Which of 9 crystals that contain gallium has a band gap of 1.3 eV, within 0.1 eV? The band gap is calculated with WC in GPAW, one candidate at a time. The calculations use structures relaxed previously with r2SCAN.

The candidates and their known mean atomic mass:

| candidate | mean atomic mass (u) |
|---|---|
| AlGa4In3As8 (Pm) | 78 |
| Al3GaSb4 (Pm) | 80 |
| AlGaInN3 (Cm) | 42 |
| Zn4AlGaO7 (P6_3/mmc) | 36 |
| GaH3NF3 (Aem2) | 18 |
| Al2GaAs2P (Cm) | 51 |
| GaAs (NiAs type) | 72 |
| AlGa3Bi3As (Pmm2) | 117 |
| GaIn5P6 (P3m1) | 69 |

Among crystals that contain gallium, a higher mean atomic mass has mostly gone with a smaller band gap in earlier results, and the search uses this.

We start with AlGa4In3As8 and obtain 0.0 eV. Below the target. Next is Al2GaAs2P, whose mean atomic mass is lower at 51 u, with a result of 1.3 eV. That is the crystal sought. Search complete after two runs.